**Crystals that contain lutetium: picking a crystal by its elastic constant C11**

Among 13 crystals that contain lutetium, you look for an elastic constant C11 of 322.4 GPa, with a tolerance of 10.0 GPa. The calculations run one by one in UPET 0.3.1 with PET-OMAD-S. Previous calculations supply the mean nearest-neighbour distance of all candidates, listed below.

| candidate | structure | mean nearest-neighbour distance (Å) |
|---|---|---|
| LuHg | CsCl type | 3.11 |
| LuYMg6 | P4/mmm | 3.23 |
| Rb3Lu2P3 | R-3m | 2.91 |
| Lu4Ag2AuIr | R-3m | 2.93 |
| LuNiSb | half-Heusler | 2.69 |
| Lu3ZrSe4 | Pm-3m | 2.77 |
| Lu2ZnS4 | spinel | 2.43 |
| LuN | rock salt | 2.33 |
| Lu3CuTe2S3 | P-62m | 2.44 |
| LuNi2B2C | I4/mmm | 1.83 |
| LuRh3B | Pm-3m | 2.23 |
| RbLuTe2 | R-3m | 3.17 |
| LuAsO4 | I4_1/amd | 1.82 |

Among crystals that contain lutetium, those with a larger mean nearest-neighbour distance mostly have a lower elastic constant C11 in earlier results, and this guides our choice.

The search begins with LuHg. The calculation yields an elastic constant C11 of 100.6 GPa. The result lies below the target. You move to a smaller mean nearest-neighbour distance and pick LuRh3B (2.23 Å), which yields 328.5 GPa. The value is close enough to 322.4 GPa, so this crystal is the answer.